# Which pressure puts the Drude plasma energy of ZrAg (P4/nmm) where I want it

Goal: a Drude plasma energy of 4.85 eV for ZrAg (P4/nmm), within 0.02 eV, by tuning the pressure. Calculations: PBEsol in VASP. The settings open to me are 0, 3, 6, 9 and 12 GPa, and nothing else.

The first run, at 0 GPa, gives 4.59 eV. My starting point was already at the end of the range, and the result there was too low. That leaves only one direction to go, so the next run was 6 GPa, which gave 4.78 eV.

By a straight line through the last two results, the target lies at about 8.2 GPa. I ran the nearest setting, 9 GPa, and got 4.86 eV. That matches 4.85 eV within tolerance. Done.

The table below collects the runs from this entry in the order I ran them.

```
pressure (GPa)  Drude plasma energy (eV)
0                                   4.59
6                                   4.78
9                                   4.86
```